To find a crystal among 8 crystals that contain hafnium whose longitudinal speed of sound equals 6.2 km/s within 0.1 km/s, we calculated the longitudinal speed of sound candidate by candidate using SevenNet-0 in SevenNet 0.13.0. The following table gives, for each candidate, the mean nearest-neighbour distance known from earlier calculations.

```
candidate   structure  mean nearest-neighbour distance (Å)
Hf3V2N5          R-3m                                 2.17
MgHfCdGeO6         R3                                 1.99
ZrHf3N4          Cmmm                                 2.26
ZrHf3W2N6          R3                                 2.23
ZrHf2CN           R3m                                 2.23
HfO2           Pca2_1                                 2.08
HfSiSn2O8        Pmmm                                 1.97
SrCaHf2O6        Amm2                                 2.16
```

Earlier results for crystals that contain hafnium link a larger mean nearest-neighbour distance to a lower longitudinal speed of sound in most cases, and this tendency served as a guide in choosing among them. The search started with Hf3V2N5, whose longitudinal speed of sound comes out as 5.6 km/s. This is below the target, so we turned to a crystal with a smaller mean nearest-neighbour distance, namely HfO2 (2.08 Å), which gives 5.7 km/s. The value falls short of the target, and we therefore selected MgHfCdGeO6, whose mean nearest-neighbour distance of 1.99 Å is smaller. Its calculation gives 6.2 km/s. With agreement within the tolerance, this crystal is the one sought, found after three runs.